**Picking out one of the crystals of space group P-6m2 by its maximum zone-centre phonon frequency without LO shift**

Target: a maximum zone-centre phonon frequency without LO shift of 207 cm⁻¹, within 20 cm⁻¹, among 9 crystals of space group P-6m2. Each candidate is calculated separately with PBEsol in the unnamed plane-wave code.

The mean atomic mass is already known for each candidate:

| candidate | mean atomic mass (u) |
|---|---|
| InPd2Sb | 112 |
| NbCo6W | 79 |
| HfNb2WN4 | 76 |
| Al2GaInO6 | 33 |
| HfSiO4 | 45 |
| V2CN | 32 |
| AlWC2 | 59 |
| InSbS2 | 75 |
| CaLiSn | 55 |

Past results on crystals of space group P-6m2 point one way. A higher mean atomic mass usually comes with a lower maximum zone-centre phonon frequency without LO shift, and that helps decide what to try. The first run is for InSbS2: 278 cm⁻¹. Too high. Going to a higher mean atomic mass, I picked NbCo6W (79 u), which gives 312 cm⁻¹. With NbCo6W, the result moved off target despite its mean atomic mass. The search goes on. Since the result is too high, the search moves to a higher mean atomic mass. The candidate InPd2Sb, whose mean atomic mass is 112 u, gives 216 cm⁻¹. This result fits, so this crystal is the answer and the search ends.